## Setting the formation energy of TaAg4 (I4/m) through the share of Ag replaced by Pt

The target is a formation energy of -0.2806 eV/atom for TaAg4 (I4/m), with a tolerance of 0.0400 eV/atom. The share of Ag replaced by Pt is varied between runs, each calculated with PBEsol in the unnamed plane-wave code. At settings other than 0, 25, 50, 75 and 100 %, no runs could be done.

A first run is made at 100 %. It gives -0.5702 eV/atom. Since the search began at an end of the range and the result there is too low, only one side of the range is left to examine. The calculation at 50 % gives -0.2666 eV/atom. The deviation from the target is now within the tolerance, and the search is concluded.